Among 13 films with (11-20) faces, a crystal with a surface energy of 0.726 J/m² within 0.030 J/m² is sought. The surface energy is obtained for one candidate after another from LDA calculations in GPAW.

The candidates and their mean nearest-neighbour distance, as obtained in earlier calculations, are listed in the table below.

```
candidate          crystal structure   film  mean nearest-neighbour distance (Å)
Pb3TeSeS(11-20)                 P3m1  4.3 Å                                2.757
Ge2SnTe2Se(11-20)               P3m1  4.1 Å                                2.659
AgAu2Sn(11-20)                 P-6m2  8.3 Å                                2.738
In2SbAs(11-20)                   R3m  8.8 Å                                2.641
PtTe2(11-20)               CdI2 type  8.1 Å                                2.583
MgZnSe2(11-20)                   R3m  8.1 Å                                2.403
CsICl2(11-20)                   R-3m  6.0 Å                                2.760
AlP(11-20)                  wurtzite  3.9 Å                                2.282
TaPbSe2(11-20)                 P-6m2  6.8 Å                                2.605
TlPb(11-20)                     R-3m  5.1 Å                                3.279
InAs(11-20)                 wurtzite  6.4 Å                                2.593
GaBSbAs(11-20)                   R3m  7.6 Å                                2.170
GaAlAs2(11-20)                   R3m  4.0 Å                                2.380
```

Within films with (11-20) faces, earlier results show a lower surface energy for most of those with a larger mean nearest-neighbour distance. This serves as a guide in choosing among the candidates.

For AgAu2Sn(11-20), the first candidate, the calculated surface energy is 0.681 J/m². To raise the result, the next crystal has a smaller mean nearest-neighbour distance: In2SbAs(11-20), at 2.641 Å. Its calculation gives 0.534 J/m². The calculation for In2SbAs(11-20) runs against the rule of thumb, moving the result away from the target. Other influences besides the mean nearest-neighbour distance must be present. The search continues. To raise the result, the next crystal has a smaller mean nearest-neighbour distance: GaAlAs2(11-20), at 2.380 Å. Its calculation gives 0.709 J/m². The crystal sought has thus been found after three runs.